Question: at which strain along [11-20] under uniaxial stress does the mean nearest-neighbour distance of NiO (R-3m) reach 2.0527 Å, within 0.0005 Å? I answer it with PBEsol calculations in the unnamed code. My calculations are restricted to -2.25, -1.5, -0.75 and 0 %, so the answer has to come from those runs.

I start at 0 %, which gives 2.0599 Å.

The value so far is too high. Since stretching a crystal usually moves its atoms apart, I moved to −0.75 %, which gives 2.0568 Å.

From a straight line through the last two runs the target should lie at about −1.74 %. At −1.5 %, the closest I can use, I get 2.0540 Å.

That moved the right way but not far enough, so I go further, to −2.25 %. It gives 2.0513 Å.

Search finished with no setting inside the tolerance. −2.25 % and −1.5 % sit next to each other and their results enclose 2.0527 Å. The better of the two is −1.5 %, giving 2.0540 Å. A straight line through both results crosses 2.0527 Å at about −1.86 %.